For LaSO (Cmce), the biaxial strain in the (010) plane is sought that gives a minimum direct gap of 2.420 eV to within 0.005 eV. Each setting is evaluated with SCAN in VASP 6.6.1. Runs can be carried out at -3.6, -2.4, -1.2 and 0 %, and at no other settings.

The search begins at -3.6 %, where the result is 2.524 eV. Because the opening run at the extreme end of the range already produced a value above the target, the search could move in one direction only. At -1.2 % the result was 2.459 eV.

A straight line through the last two runs reaches the target at about +0.2 %. The nearest available setting is 0 %, which gives 2.423 eV. With this value inside the tolerance, no further runs are needed.